At which pressure does the volume per atom of In5Cl9 (R-3c) come to 23.77 Å³, within 0.20 Å³? I answered this with PBEsol calculations in VASP. The available settings are 0, 1.5, 3 and 6 GPa. No runs are possible between or beyond these values.

At 0 GPa, the first run gave 26.87 Å³. At this point the result was too high. It is known that pressure lowers the volume per atom, and that told me which side to search on. The next setting was 1.5 GPa, with a result of 24.87 Å³. A linear estimate from the last two runs points to about 2.3 GPa. I used 3 GPa, the closest available setting, and it gave 23.75 Å³. Since this lies within the tolerance, no further runs were needed. The search took three runs in total.